To see where the density of Ga2CdS4 (I-4) comes to 4.211 g/cm³ within 0.020 g/cm³, I varied the pressure and calculated each case with PBEsol in Quantum ESPRESSO. Of all the settings, only 0, 1.5, 3 and 6 GPa are open to me for runs.

I began with 6 GPa, which gave 4.568 g/cm³. The last result was too high, and since pressure raises the density, 3 GPa was the sensible next setting. That run gave 4.348 g/cm³. A straight line through the last two runs reaches the target at about 1.1 GPa. The nearest setting I could use was 1.5 GPa, and it gave 4.222 g/cm³. Close enough to the target, so I stopped here.